The aim is to find the pressure at which Zr4HfO10 (R-3m) has a mean nearest-neighbour distance of 2.2096 Å, to within 0.0020 Å. Each run uses SevenNet-l3i5 in SevenNet 0.13.0. Results can be obtained at 0, 3, 6 and 9 GPa, but not at intermediate settings.

Starting at 0 GPa, the calculation returns 2.2151 Å. So far the result is too high. It is known that pressure usually brings the atoms closer together. The search therefore moves to 6 GPa, which gives 2.1974 Å. A linear estimate from the last two results puts the target near 1.9 GPa. The closest setting available, 3 GPa, gives 2.2060 Å. The target of 2.2096 Å falls between the results of the neighbouring settings 0 GPa and 3 GPa. Both results lie outside the tolerance, so no setting is found. Of the two, 3 GPa comes closest, with 2.2060 Å. Interpolating linearly gives about 1.8 GPa.